**Search for a specified volume per atom among crystals of space group P4_2nm**

This memo describes a search among 9 crystals of space group P4_2nm for one with a volume per atom of 11.36 Å³, within 0.10 Å³. Candidates are calculated one by one with PBE+U in VASP.

The mean atomic mass of each candidate is already known and is listed below.

| candidate | mean atomic mass (u) |
|---|---|
| LiFeCuF6 | 26.70 |
| VFeReO6 | 43.22 |
| MnAlAgF6 | 33.75 |
| VCuAgF6 | 37.37 |
| MnCuF6 | 29.06 |
| VMnAuF6 | 46.32 |
| CrFeTeO6 | 36.83 |
| FeNiAgF6 | 37.38 |
| VTlCdF6 | 53.52 |

For crystals of space group P4_2nm, earlier results indicate that the volume per atom is mostly larger where the mean atomic mass is higher. This trend is used to select the next candidate. The search begins with VCuAgF6. Its volume per atom is calculated as 13.71 Å³. Since the result exceeds the target, the next candidate should have a lower mean atomic mass. This is LiFeCuF6 (26.70 u), which gives 11.40 Å³. This crystal meets the target of 11.36 Å³ within the tolerance and is the one sought.